### Controlling the density of V2InC (P6_3/mmc) through the biaxial strain in the (0001) plane

To determine the biaxial strain in the (0001) plane at which V2InC (P6_3/mmc) attains a density of 7.11 g/cm³, within 0.03 g/cm³, a series of PBEsol calculations was carried out in Quantum ESPRESSO 7.5. Calculations are available only at -3, -1.5, 0, +1.5 and +3 %, so the search is confined to these settings.

At +1.5 %, the initial run yields 7.19 g/cm³.

Because stretching a crystal usually lowers its density, a result that is too high points to the side of the range where +3 % lies, and the run at that setting gave 7.09 g/cm³.

This is close enough to the target of 7.11 g/cm³, and the search ended after two runs.

The runs suggest, on interpolation, that exactly 7.11 g/cm³ is reached at about +2.70 %.